At which biaxial strain in the (001) plane does the strain normal to the plane of Si2GeO6 (C222) reach -0.93 %, within 0.20 %? Calculations with rigid-ion Morse in LAMMPS answer this. Calculations are available only at the following settings: -1.6, -0.8, +0.8 and +1.6 %.

We start at +1.6 % and obtain -2.01 %.

The value so far is too low. Since a crystal that is stretched in a plane usually gets thinner across it, the next setting should lie on the side this indicates, so we try -0.8 %. It gives 0.98 %.

A linear estimate from the last two runs puts the target at about +0.73 %. The nearest setting we can use is +0.8 %, and it gives -0.99 %.

This is within the tolerance of the target, so the search ends here.